The study seeks the biaxial strain in the (001) plane at which SiO2 (P1) has a band gap of 5.651 eV, within 0.006 eV. We run PBEsol in VASP to find it. Runs are available at -2, -1, 0, +1 and +2 % and at no other setting.

A first calculation at 0 % gives 5.734 eV. This is too high, and one run does not show which way to go, so we try +1 % next. It gives 5.702 eV. A straight line through the two latest points meets the target near +2.6 %. At +2 %, the closest available setting, we obtain 5.653 eV. This is within the tolerance, so the search ends.

The table below lists every run described above, in the order we carry them out.

| strain (%) | band gap (eV) |
|---|---|
| 0 | 5.734 |
| 1 | 5.702 |
| 2 | 5.653 |